The pressure of In (diamond) should come to -1.5 GPa, within 0.1 GPa. The question is which volume per atom achieves this, and revPBE calculations in the unnamed code settle it. The calculations could be run only at 34.992, 36.584, 38.174, 39.764, 41.354, 42.945 and 44.536 Å³.

The first run, at 38.174 Å³, gives 0.9 GPa. The result is too high. Basic physics says that a smaller volume means a higher pressure. This makes 42.945 Å³ the sensible next setting. It returns -1.1 GPa. Drawing a straight line through the last two results points to about 43.9 Å³. The closest setting we can use is 44.536 Å³. It gives -1.4 GPa. That counts as a match for -1.5 GPa. The search stops after three runs.